## Finding the pressure that gives Sr2TiBr2N2 (I4/mmm) a chosen volume per atom

The question here is which pressure brings the volume per atom of Sr2TiBr2N2 (I4/mmm) to 15.8 Å³, with a tolerance of 0.2 Å³. The runs were done with PBEsol in ABINIT 10.8.3. Only the settings 0, 5, 10, 15 and 20 GPa are available for runs.

The first run, at 0 GPa, gives 19.5 Å³. The value so far is too high. Since pressure lowers the volume per atom, the next run uses 10 GPa, which gives 16.9 Å³. A straight line through the last two runs reaches the target at about 14.2 GPa. The nearest available setting is 15 GPa, which gives 16.3 Å³. A straight line through the two latest results hits the target at about 19.2 GPa. The closest setting is 20 GPa, with a result of 15.8 Å³. That is within the tolerance, which ends the search after four runs.